The question is which of 9 crystals that contain indium has an elastic constant C44 of 60.4 GPa, within 5.0 GPa. The elastic constant C44 was calculated for one candidate at a time, with PET-MAD-S 1.6 in UPET. The formation energy of each candidate is known from earlier calculations and is listed below.

| candidate | formation energy (eV/atom) |
|---|---|
| ScInN2 (P4/nmm) | −1.07 |
| InTlSb4 (P6/mmm) | 0.12 |
| Sc2AlInN4 (R3m) | −1.40 |
| Al2InPN2 (P3m1) | −0.59 |
| Sc2InN3 (I4/mmm) | −1.44 |
| ScInN2 (P-3m1) | −1.08 |
| AlGaInSb3 (I4mm) | −0.01 |
| Mg4AlIn3 (R-3m) | −0.07 |
| YScInN3 (I4mm) | −1.35 |

Earlier results for crystals that contain indium show that those with a higher formation energy mostly have a lower elastic constant C44, and this is used to guide the choice of candidates.

Starting with ScInN2 (P4/nmm), the result is 138.2 GPa.

That is too high, so the next candidate should have a higher formation energy: Mg4AlIn3, at −0.07 eV/atom. It gave 26.3 GPa.

That is too low, so the next candidate should have a lower formation energy: Al2InPN2, at −0.59 eV/atom. It gave 58.4 GPa.

With this result, the crystal sought has been found, after three runs.